The goal is a crystal with an ionisation energy of 7.81 eV, within 0.10 eV, from among 16 films with (11-20) faces. Each candidate is computed separately using HSE06@PBE in GPAW 26.7.0. Prior to the calculations, each structure was relaxed using PBE.

Earlier calculations give the band gap for every candidate. The values are as follows.

| candidate | crystal structure | film | band gap (eV) |
|---|---|---|---|
| Li4CdP2(11-20) | R-3m | 10.9 Å | 1.46 |
| AlGa2As3(11-20) | P3m1 | 10.2 Å | 1.43 |
| SnPbSeS(11-20) | R3m | 4.3 Å | 1.95 |
| ZnCdSeS(11-20) | R3m | 4.1 Å | 3.18 |
| SrPbF4(11-20) | R-3m | 4.2 Å | 6.56 |
| Cs2O(11-20) | R-3m | 10.7 Å | 1.82 |
| GaAl3N4(11-20) | P3m1 | 6.3 Å | 3.68 |
| GaAlP2(11-20) | R3m | 7.8 Å | 2.06 |
| RbKY2F8(11-20) | – | 8 Å, Rb at the surface | 8.41 |
| KBiS2(11-20) | R-3m | 6.2 Å | 1.44 |
| InGaZnO4(11-20) | R3m | 6.7 Å | 3.06 |
| MgSiN2(11-20) | P3m1 | 6.2 Å | 3.13 |
| Y2O3(11-20) | P-3m1 | 3.7 Å | 4.24 |
| MgZnCdO3(11-20) | P3m1 | 8.4 Å | 2.57 |
| BN(11-20) | wurtzite | 7.7 Å | 5.46 |
| CdTe(11-20) | wurtzite | 4.7 Å | 2.88 |

The choice is guided by earlier results for films with (11-20) faces. In these, a larger band gap mostly accompanies a higher ionisation energy.

The calculation for Cs2O(11-20), the first candidate, yields 3.21 eV. The result falls short of the target. The next candidate should have a larger band gap, and RbKY2F8(11-20), at 8.41 eV, is chosen. It yields 9.32 eV. A straight line through the two most recent points reaches the target at a band gap of roughly 6.78 eV. The nearest candidate left is SrPbF4(11-20), at 6.56 eV, and its result is 7.87 eV. The result matches the target of 7.81 eV within the tolerance. This crystal is the one looked for.